### Which of the crystals that contain lead has the wanted effective electron mass

We look for a crystal among 11 crystals that contain lead with an effective electron mass of 0.151 mₑ. A deviation of up to 0.030 mₑ is accepted. Each candidate is calculated separately with VASP 6.6.1 at the PBEsol level. The band gap of every candidate is already known from earlier calculations. Here they are.

```
candidate           band gap (eV)
HfSnPb4Sb2O13 (Cm)          1.397
Ta2PbO6 (Pnma)              2.550
PbGeO3 (C2/m)               1.157
LaTaPb2O6 (Fm-3m)           1.559
Zn2GePbO6 (R3)              0.321
CaTi3Pb2O9 (P4mm)           1.781
Si2GePbO8 (C2)              1.969
In2Pb2O5 (Ima2)             1.144
KTlPb2I6 (C2/m)             2.066
MgPbS2 (R3m)                1.165
GePbSeS (Pmn2_1)            0.312
```

We pick candidates using earlier results for crystals that contain lead. In that group, band gaps and effective electron masses mostly rise together.

First up is In2Pb2O5, with an effective electron mass of 0.407 mₑ. Too high. We move to a smaller band gap and try Zn2GePbO6 (0.321 eV). The result is 0.152 mₑ. The result is close enough to the target. So this crystal is the one we wanted.